## Selection among crystals of space group Cm by band gap

One of 11 crystals of space group Cm is to be identified whose band gap comes to 1.53 eV, within 0.20 eV. The candidates are calculated in turn with rSCAN in GPAW 26.7.0. Structural relaxation preceded the calculations and was carried out with PBEsol. Known values of the mean atomic mass for the candidates are as follows.

| candidate | mean atomic mass (u) |
|---|---|
| Al4SbAs2P | 51.31 |
| Ba3TiAl2O8 | 45.84 |
| Al3Ga2InP6 | 43.42 |
| KLaC2O6 | 29.80 |
| GaInSb2 | 107.02 |
| KPH2SO3 | 19.02 |
| In4SbAs2P | 95.23 |
| Cs3RbSe6 | 95.80 |
| Ta3Nb2VAsP5 | 84.12 |
| Ga3In3AsP5 | 65.29 |
| Ga4SbAs2P | 72.68 |

In earlier results for crystals of space group Cm, the mean atomic mass and the band gap mostly move in opposite directions, a higher mean atomic mass corresponding to a smaller band gap. This trend directs the search.

KLaC2O6 is calculated first and gives 4.66 eV.

This is too high, so a crystal with a higher mean atomic mass is taken next: Ta3Nb2VAsP5, with a mean atomic mass of 84.12 u. It gives 0.00 eV.

A straight line through the last two results places the target at a mean atomic mass of about 66.29 u. Of the remaining candidates, Ga3In3AsP5 comes nearest (65.29 u), and it gives 1.04 eV.

By a linear estimate, the target corresponds to a mean atomic mass of about 56.42 u. The candidate nearest to this, Al4SbAs2P at 51.31 u, yields 1.18 eV.

The result falls short of the target. The next candidate is therefore Ba3TiAl2O8, whose mean atomic mass is lower at 45.84 u. Its result is 2.64 eV.

The five runs made did not yield the wanted crystal. Its mean atomic mass is expected to lie between 45.84 u and 51.31 u, an estimate based on the results so far and on the rule that directed the search. Every untried candidate lies outside this interval. The closest value obtained was 1.18 eV, for Al4SbAs2P.